This section finds the biaxial strain in the (010) plane at which the minimum direct gap of AlInO3 (Imma) comes to 1.513 eV, within 0.020 eV, using calculations with optB88-vdW in CP2K 2026.2. Before these calculations, the structures were relaxed with a different method, PBE. Calculations are available only at -2, -1, 0, +1 and +2 %.

The first run, at 0 %, gives 1.778 eV. The value is too high, and a single run does not tell which direction to take, so a second run follows at +1 %, giving 1.650 eV. A straight line through the last two runs reaches the target at about +2.1 %. The nearest available setting is +2 %, which gives 1.518 eV. The target is reached within the tolerance, and the search finishes here.